The extinction coefficient at 193 nm of ZrHf2N2 (R3m) and the pressure needed to reach a given value

Using r2SCAN-L in VASP, we search for the pressure at which the extinction coefficient at 193 nm of ZrHf2N2 (R3m) equals 1.96 to within 0.01. The only settings at which we can run the calculation are 0, 2.5, 5 and 10 GPa.

Our first run is made at 0 GPa and returns 2.01. A value that is too high at an end of the range tells us which way to go, since settings exist on one side only. The next step is 5 GPa, and this run gives 1.92. By a linear estimate from the last two runs, the target should lie at about 2.8 GPa. The run at 2.5 GPa, the nearest setting available, gives 1.96. That falls within the tolerance, so no further runs are needed, and the search is complete after three runs.